Selecting from crystals that contain phosphorus by density of states near the Fermi level

Find which of 9 crystals that contain phosphorus has a density of states near the Fermi level within 0.01 states/eV per atom of 0.57 states/eV per atom. Each candidate is calculated in turn, using PBEsol in the unnamed code.

We begin with the volume per atom of each candidate, known from earlier calculations.

<table>
<tr><th>candidate</th><th>structure</th><th>volume per atom (Å³)</th></tr>
<tr><td>AlFe6PN2</td><td>I-42m</td><td>9.8</td></tr>
<tr><td>YP</td><td>rock salt</td><td>22.0</td></tr>
<tr><td>GaAu5P</td><td>P4/mmm</td><td>17.3</td></tr>
<tr><td>Au2PbSbP</td><td>Amm2</td><td>25.2</td></tr>
<tr><td>YPt2SnP</td><td>P4/nmm</td><td>19.2</td></tr>
<tr><td>CrP</td><td>P6_3/mmc</td><td>15.0</td></tr>
<tr><td>CaRh2P2</td><td>I4/mmm</td><td>15.3</td></tr>
<tr><td>LaFePO</td><td>P4/nmm</td><td>15.8</td></tr>
<tr><td>SrVP2</td><td>I4/mmm</td><td>18.9</td></tr>
</table>

Earlier results suggest that, for crystals that contain phosphorus, a larger volume per atom usually comes with a lower density of states near the Fermi level, so we choose accordingly.

The first candidate is YPt2SnP. Its density of states near the Fermi level comes out at 0.43 states/eV per atom.

The result is too low, so a crystal with a smaller volume per atom comes next: CaRh2P2, with a volume per atom of 15.3 Å³. It gives 0.57 states/eV per atom.

This is the crystal we were looking for, so the search ends here.